## Searching among films that contain carbon for a prescribed electron affinity

Which of 8 films that contain carbon has an electron affinity of 3.543 eV, within 0.080 eV, is examined here with SCAN in VASP, the electron affinity being calculated for one candidate at a time. The calculations were carried out on structures that had already been relaxed with PBEsol. The following table lists the candidates together with their band gap, taken from earlier calculations.

```
candidate           crystal structure                     film  band gap (eV)
Al5InSeC3S2(10-10)                  –  10 Å, In at the surface           1.14
ScAl5SeC3S2(10-10)                  –  10 Å, Sc at the surface           1.81
CsCNO(100)                       Pnma                   11.7 Å           4.96
Al4C3(11-20)                     R-3m                    8.3 Å           1.16
SiC(10-10)                   wurtzite         16.0 Å, H-capped           2.91
ZrSiC2(11-20)                     R3m                    9.9 Å           0.99
Al5GaSeC3S2(10-10)                  –  10 Å, Ga at the surface           1.71
Al6SeC3S2(10-10)                    –  10 Å, Al at the surface           1.86
```

For films that contain carbon, it is known from earlier results that the electron affinity is mostly smaller where the band gap is larger. This relation served as a guide in the search.

The first candidate is SiC(10-10), for which an electron affinity of 2.229 eV is obtained.

The value is too low, and Al5InSeC3S2(10-10), having a smaller band gap of 1.14 eV, is therefore examined. It gives 3.539 eV.

This crystal meets the target within the tolerance and is thus the one being looked for.